The aim is to identify, among 11 crystals of space group P2_1/m, a crystal whose Young's modulus is 200 GPa to within 10 GPa. Candidates are calculated one after another with PET-OMAD-S using UPET. Earlier calculations give the following values of formation energy for the candidates.

| candidate | formation energy (eV/atom) |
|---|---|
| Si2SnN4 | -0.70 |
| Al6Se7 | -0.65 |
| In6Te7 | -0.25 |
| PdSnTe2 | -0.24 |
| Cu2AgSn | 0.01 |
| YSc2N3 | -1.98 |
| Zr2TaNbN4 | -1.64 |
| Zr2SiGe | -0.97 |
| TaNb | 0.00 |
| Si2CN4 | -0.58 |
| Nb4CN | -0.75 |

In earlier results for crystals of space group P2_1/m, the Young's modulus was mostly lower when the formation energy was higher. This tendency is used to select among the candidates.

For PdSnTe2, the first crystal calculated, the Young's modulus is 37 GPa. Since the result is below target, Zr2SiGe is chosen for its lower formation energy of -0.97 eV/atom. It gives 199 GPa. The search therefore ends with this crystal, having required two runs in total.